Which of 10 crystals that contain lead has a band gap of 0.655 eV, within 0.070 eV? To find out, I calculated the band gap for one candidate at a time. I used WC in ABINIT 10.8.3. The crystal structures had been relaxed with r2SCAN before these calculations. The mean atomic mass is already known for every candidate. It is listed in the table below.

| candidate | mean atomic mass (u) |
|---|---|
| HfTi2Pb3O9 (Pm) | 69.3 |
| HgPbS2 (P3m1) | 118.0 |
| HgPbTe2 (P3m1) | 165.7 |
| ZrTi2Pb3O9 (Pm) | 63.5 |
| Pb2SeS (Cm) | 131.4 |
| HgPbSe2 (P3m1) | 141.4 |
| Na4PbO3 (Cc) | 43.4 |
| Pb6Te2Se3S (Cm) | 147.3 |
| Pb6TeSe3S2 (Cm) | 139.3 |
| CdPbTeSe (P3m1) | 131.5 |

Earlier results for crystals that contain lead show a trend. Those with a higher mean atomic mass mostly have a smaller band gap. We use this to guide the choice.

First, ZrTi2Pb3O9 is calculated. The result is 2.076 eV.

Since the value is too high, the search moves to a higher mean atomic mass. The next candidate is CdPbTeSe, with 131.5 u. It gives 0.697 eV.

The result lies within the tolerance. This crystal is the answer, found after two runs.